Here the candidates are 10 films with (110) faces, and the target is an electron affinity of 3.09 eV within 0.10 eV. We compute it with PBE+D3(BJ) in VASP for one crystal at a time. Keep in mind that the geometries come from a PBEsol relaxation carried out beforehand.

Before starting, it helps to collect what earlier calculations tell us about the band gap of each candidate:

| candidate | crystal structure | film | band gap (eV) |
|---|---|---|---|
| ZnTe(110) | zinc blende | 19.3 Å | 1.596 |
| In5Sb2As3(110) | – | 11 Å, Sb at the surface | 0.446 |
| CuCl(110) | – | 9 Å, Cl at the surface | 1.187 |
| GaCuSe2(110) | I-42d | 7.9 Å | 1.125 |
| BP(110) | zinc blende | 19.2 Å | 0.355 |
| KF(110) | rock salt | 3.8 Å | 4.814 |
| GeO2(110) | rutile | 15.7 Å | 1.458 |
| NaI(110) | – | 11 Å, Na at the surface | 3.190 |
| SiC(110) | zinc blende | 9.2 Å, H-capped | 2.016 |
| Sn2SeS3(110) | Imm2 | 10.5 Å | 0.709 |

What we know from films with (110) faces is that a larger band gap tends to come with a smaller electron affinity. The choice of candidates follows from this.

Starting with GaCuSe2(110), we find an electron affinity of 4.00 eV. The value exceeds the target, so SiC(110), with a larger band gap of 2.016 eV, comes next and gives 3.10 eV. We have found the crystal we were looking for, after two runs.